A prescribed density of states near the Fermi level for Ti (fcc) and the thickness of a film with (111) faces required to reach it

It is asked at which thickness of a film with (111) faces the density of states near the Fermi level of Ti (fcc) reaches 1.816 states/eV per atom, within 0.010 states/eV per atom. The question is answered by calculations with PBE in CP2K 2026.2. The settings open to calculation are restricted to 4.7, 9.5, 14.2 and 19 Å.

The starting point is 4.7 Å, for which 2.084 states/eV per atom is found. A value that is too high was obtained in the first run, which used the end point of the range of settings. The remaining settings all lie on one side of it, and 14.2 Å is taken next. It gives 1.878 states/eV per atom.

The change was in the right sense but insufficient. A run further on, at 19 Å, follows and yields 1.818 states/eV per atom. This value lies within the tolerance of the target, so the search is concluded after three runs.

All runs described in the preceding paragraphs are collected in the following table, in the order in which they were performed.

| thickness (Å) | DOS within 0.2 eV of the Fermi level (states/eV per atom) |
|---|---|
| 4.7 | 2.084 |
| 14.2 | 1.878 |
| 19 | 1.818 |